The question was which of 12 crystals of space group P-4m2 had a Debye temperature of 243.2 K, within 7.0 K. I calculated the Debye temperature for one candidate at a time with PBEsol in VASP 6.6.1. Values of mean nearest-neighbour distance for all candidates were available from earlier calculations, as follows:

| candidate | mean nearest-neighbour distance (Å) |
|---|---|
| Hg2SeS | 2.585 |
| In3AgP2Te2 | 2.628 |
| SiSn2Pb | 2.701 |
| Zn2SO | 2.092 |
| Zn4Te3Se | 2.568 |
| GaTlSb2 | 2.723 |
| GaAlP2 | 2.362 |
| Mg2ZnCdTe4 | 2.737 |
| Si3Pb | 2.452 |
| ZnCd3S4 | 2.455 |
| Al3InSb2As2 | 2.575 |
| ZnBeSe2 | 2.295 |

For crystals of space group P-4m2, a larger mean nearest-neighbour distance had mostly gone with a lower Debye temperature in earlier results. I chose candidates with that in mind.

1. My first pick was GaAlP2, with a result of 472.2 K.
2. Too high, so I moved to a larger mean nearest-neighbour distance and tried Mg2ZnCdTe4, whose mean nearest-neighbour distance is 2.737 Å. The result was 182.4 K.
3. Joining the last two results with a straight line gave about 2.658 Å for the mean nearest-neighbour distance needed. I picked In3AgP2Te2 (2.628 Å), the nearest one left, and got 206.0 K.
4. The last two points, on a straight line, pointed to a mean nearest-neighbour distance of about 2.456 Å. Among the remaining crystals, ZnCd3S4 with 2.455 Å was closest. It gave 242.8 K.

Since that was close enough to 243.2 K, this crystal was the one sought.